**Search over share of Ta replaced by Mo for a target lattice parameter a of Ta (bcc)**

The aim is a lattice parameter a of 3.298 Å for Ta (bcc), within 0.001 Å, and the share of Ta replaced by Mo needed for it is determined by calculation (PBE, Quantum ESPRESSO). Runs are possible at 0, 3.12, 6.25 and 12.5 % and at no other settings.

A first run was made at 6.25 %, giving 3.310 Å. This value is too high, and from a single run the direction of the correction cannot be told, so a second run was made at 3.12 %. It gave 3.314 Å. Drawing a straight line through the last two results gives about 15.6 % for the target. At 12.5 %, the nearest setting available, 3.297 Å was found. This agrees with the target of 3.298 Å within the tolerance. The search is therefore completed, after three runs.